The question addressed here is which thickness of a hydrogen-capped film with (11-20) faces gives GeSiC2 (R3m) a band gap of 2.09 eV, to within 0.02 eV. Runs are carried out with PBEsol in Quantum ESPRESSO. Calculations can be run only at the following settings: 4.7, 6.3, 7.9 and 9.5 Å.

Run one is made at 4.7 Å and gives 2.70 eV. Next is 7.9 Å, which gives 2.08 eV. It was chosen because the first run, at an extreme of the range, gave a value above the target, so only one side of the range was left to search. The target is reached to within tolerance, and the search ends.